The task is to find, among 9 films that contain iron, one with a net spin moment per atom of 1.699 μB, give or take 0.060 μB. Each candidate is calculated in turn with PBEsol in GPAW 26.7.0. For each candidate, the density of states near the Fermi level comes from earlier calculations. They are listed below.

```
candidate     crystal structure                     film  DOS within 0.2 eV of the Fermi level (states/eV per atom)
FeB(010)                   Pnma                    8.8 Å                                                      0.872
FeMo2(11-20)          CdI2 type                    8.7 Å                                                      0.932
FeNi3(111)                    –   8 Å, Ni at the surface                                                      0.822
FeCoNi(100)                I4mm                    4.9 Å                                                      1.219
FeNiB2(010)              P2_1/m                    9.0 Å                                                      0.536
Fe4Ni(100)                 C2/m                    5.7 Å                                                      1.067
TiFeSb(110)                   –   8 Å, Ti at the surface                                                      0.822
MnFeB2(100)              Pmn2_1                    4.4 Å                                                      0.627
Fe5Ru2(110)                   –  14 Å, Ru at the surface                                                      1.094
```

For films that contain iron, the density of states near the Fermi level and the net spin moment per atom tend to rise together. Earlier results show that a higher density of states near the Fermi level mostly means a larger net spin moment per atom. The search follows that hint.

The first candidate is Fe5Ru2(110). Its net spin moment per atom comes out at 1.624 μB. This is below the target. A candidate with a higher density of states near the Fermi level should help, and FeCoNi(100) has one, at 1.219 states/eV per atom. Its result is 1.714 μB. This crystal is the one the search was looking for.